# Selecting from crystals of four elements by density

Which of 10 crystals of four elements reaches a density of 5.35 g/cm³, within 0.10 g/cm³? Each candidate is calculated in turn with PBE in VASP.

Each candidate's mean atomic mass, known beforehand, is given below.

```
candidate	mean atomic mass (u)
YBe2Al2Au (P4/mmm)	60
AlIn2Sb2As (P4/mmm)	96
GaBiTe2Se (P-6m2)	123
TiGeSn2Se6 (Fm-3m)	83
ZnInC2N2 (P-1)	39
Si3Bi2TeSe2 (P3m1)	98
SiGeTe2S2 (P6/mmm)	70
Si3Bi2TeSe2 (Cm)	98
ZnCdSe4S2 (P1)	70
BaLiMnF (P4/nmm)	55
```

Among crystals of four elements, a higher mean atomic mass has mostly come with a higher density in earlier results, which guides the selection.

For Si3Bi2TeSe2 (P3m1), the first candidate, the density comes out as 6.20 g/cm³.

Since the result lies above the target, the next candidate should have a lower mean atomic mass. The choice is TiGeSn2Se6 (83 u), giving 5.43 g/cm³.

This crystal is therefore the one sought, found after two runs.